Selecting from crystals that contain copper by quasiparticle mass enhancement

To find a quasiparticle mass enhancement of 1.20, within 0.04, among 11 crystals that contain copper, we calculate the quasiparticle mass enhancement of single candidates in turn, with PBEsol+DMFT in w2dynamics. Before these calculations, the structures were relaxed with a different method, PBEsol. The DMFT results are for the paramagnetic state at 600 K. For each candidate, the table lists the maximum lasting d-shell moment from earlier calculations.

```
candidate           structure  max. lasting moment of a d shell (μB)
Ti4Al3CoCu8            P4/mmm                                  0.745
GdYCuO4                  Cmcm                                  0.213
HfTiCu3                  P4mm                                  0.355
Y2CuO4                 I4/mmm                                  0.226
Lu2CuO4                I4/mmm                                  0.227
NdCuO3       cubic perovskite                                  0.096
NiCu                    P-6m2                                  0.327
GaCoCuRu                 P4mm                                  0.607
YCuO3        cubic perovskite                                  0.091
AlNiCuIr                 Pmmm                                  0.074
Co3Cu5                   P2/m                                  1.054
```

Among crystals that contain copper, a larger maximum lasting d-shell moment has mostly gone together with a larger quasiparticle mass enhancement in earlier results, and this guides our choice.

The first candidate is Lu2CuO4, and its quasiparticle mass enhancement comes out as 2.06. This is too high, so we turn to a crystal with a smaller maximum lasting d-shell moment: AlNiCuIr, whose maximum lasting d-shell moment is 0.074 μB. It gives 1.17. This is the crystal we were looking for, and the search ends here after two runs.